The question is which isotropic strain brings the pressure of TiN (rock salt) to −10 GPa, within 4 GPa. Runs with PBE in the unnamed code are used to find it. Only the settings -5.73, -3.83, -0.89 and +1.28 % are accessible in the calculations.

The first run, at −0.89 %, gives 8 GPa. The value obtained so far was too high. It is known that compressing the lattice raises the pressure. The next run therefore used +1.28 %, on the side this points to. It gave −10 GPa. With this result, the target of −10 GPa is met within the tolerance. The search is complete.